This section seeks the pressure that brings the mean nearest-neighbour distance of LiO (P6_3/mmc) to 1.7768 Å, within 0.0010 Å. The calculations are done with PBEsol in VASP. Within this work, runs are possible at 0, 1.5, 3, 4.5 and 6 GPa and at no other settings.

The first run, at 0 GPa, gives 1.7871 Å. It is known that pressure usually brings the atoms closer together. With the present value too high, the next run therefore uses 3 GPa, which yields 1.7736 Å. Since the results at 0 GPa and 3 GPa bracket the target, 1.5 GPa is tried next and gives 1.7801 Å. No setting reaches the target. The neighbouring settings 1.5 GPa and 3 GPa give results on either side of 1.7768 Å, but neither lies within the tolerance. The closer of the two is 3 GPa, with 1.7736 Å. A straight line between the two results reaches the target at about 2.3 GPa.

The table below lists all runs described above, in the order in which they were carried out.

| pressure (GPa) | mean nearest-neighbour distance (Å) |
|---|---|
| 0 | 1.7871 |
| 3 | 1.7736 |
| 1.5 | 1.7801 |